Goal: the share of P replaced by N at which the mean nearest-neighbour distance of Ga5AsP4 (Cm) reaches 2.3260 Å, within 0.0300 Å. Calculations with PBE in VASP 6.6.1 answer this. The available settings are limited to 0, 25, 50, 75 and 100 %.

Starting at 0 % gives 2.3921 Å.

Since the first run, at an extreme setting, came out too high, settings on only one side are left. Next: 50 %, giving 2.1137 Å.

Since the target falls between 0 % and 50 %, we try 25 % and get 2.2366 Å.

The search ends without a match. Between the neighbouring settings 0 % and 25 % the result crosses 2.3260 Å, but neither falls within tolerance. 0 % comes closest, with 2.3921 Å, and a straight line between the two gives about 11 %.